Which biaxial strain in the (111) plane gives LiF (rock salt) a strain normal to the plane of −0.823 %, within 0.090 %? Calculations with PBEsol, carried out in VASP, settle this. No settings other than -2, -1, +1 and +2 % can be run.

Starting at −1 %, the calculation returns 0.424 %. Because a crystal that is stretched in a plane usually gets thinner across it, the search can respond to a value that is too high in a definite way. It continues with +2 %. That run gives −0.857 %. The target of −0.823 % is thus met within the tolerance. The search ends after two runs. Between the runs, the value would equal −0.823 % at roughly +1.92 %.